### The transverse strain of Sc2AlInN4 (Cmmm) as a function of strain along [100] under uniaxial stress, with a search for a target value

I look for the strain along [100] under uniaxial stress at which the transverse strain of Sc2AlInN4 (Cmmm) comes to 0.24 %, within 0.04 %, using PBE in VASP. I could only run the calculations at -2, -1, +1 and +2 %.

The run at +1 % comes first and gives -0.21 %. Because a crystal that is stretched in one direction usually shrinks across it and the current value is too low, the next setting to try is -1 %. It gives 0.22 %. This falls within the tolerance, so I ended the search.